# The minimum direct gap of crystals of space group P-4m2 that contain nitrogen and the search for a target value

Here 8 crystals of space group P-4m2 that contain nitrogen are screened for a minimum direct gap of 2.07 eV, within 0.10 eV. The minimum direct gap of each candidate is computed separately with PBE0@PBE in GPAW 26.7.0. Before these calculations, all structures were relaxed with PBEsol.

The following table lists the mean atomic mass, which is known for every candidate.

| candidate | mean atomic mass (u) |
|---|---|
| AlB3N4 | 14.4 |
| YInN2 | 57.9 |
| GaInN2 | 53.1 |
| GaAlN2 | 31.2 |
| GaAl3N4 | 25.8 |
| Al3GaAs2N2 | 41.1 |
| CsLiSnN2 | 57.3 |
| YGaN2 | 46.7 |

Earlier results for crystals of space group P-4m2 that contain nitrogen point to a relation between mean atomic mass and minimum direct gap. A higher mean atomic mass mostly comes with a smaller minimum direct gap. The search is guided by this relation.

The first candidate, AlB3N4, gives 5.51 eV.

The result is above the target. The next candidate, GaInN2, has a higher mean atomic mass of 53.1 u and gives 1.97 eV.

The result meets the target of 2.07 eV within the tolerance. This crystal is the one sought, and the search ends after two runs.